We determine the pressure for which the lattice parameter c of WMoO6 (P4/mmm) equals 7.4909 Å within 0.0070 Å, and we do so by running PBEsol calculations in GPAW. We can only run the calculations at 0, 5, 10 and 15 GPa.

The search starts at 0 GPa, where the result is 7.5864 Å. The current value is too high, and pressure usually shortens the lattice parameters. The next setting is therefore 5 GPa. It returns 7.5343 Å. The last two runs suggest, by a straight line, that the target lies at about 9.2 GPa. We therefore run at 10 GPa, the closest available choice, and get 7.4867 Å. This meets the target of 7.4909 Å within the tolerance, and the search finishes after three runs.